### The density across crystals that contain tungsten and the search for a match

Our target is a density of 7.734 g/cm³, within 0.300 g/cm³, among 8 crystals that contain tungsten. Candidates are calculated one at a time with PET-OMat-S in UPET 0.3.1.

The mean atomic mass is already known for every candidate and is listed below.

| candidate | structure | mean atomic mass (u) |
|---|---|---|
| ReW2O9 | P-3m1 | 58.16 |
| WSiC2 | P3m1 | 58.99 |
| WTeO6 | P6/mmm | 50.93 |
| Sr2CuWS6 | Fm-3m | 61.50 |
| Sr2MnWO6 | Fm-3m | 51.00 |
| W5Mo2N7 | P-6m2 | 86.37 |
| ZrHf2WO8 | P-4m2 | 63.34 |
| W2MoN3 | Cm | 84.28 |

We are guided by earlier results for crystals that contain tungsten, in which a higher mean atomic mass mostly came with a higher density.

We begin with Sr2MnWO6, whose density comes out at 6.239 g/cm³. To bring the result up, we pick a crystal with a higher mean atomic mass, namely WSiC2 (58.99 u), and obtain 8.340 g/cm³. Following a straight line through the previous two results, the target lies at a mean atomic mass of about 56.69 u. We therefore take ReW2O9, whose mean atomic mass of 58.16 u is closest among the rest, and obtain 6.821 g/cm³. In short, the search comes up empty. Judging by the results so far and the rule we followed, the wanted crystal should have a mean atomic mass between 58.16 u and 58.99 u, but the candidates not yet computed all lie outside this range. The closest value we obtained was 8.340 g/cm³, for WSiC2.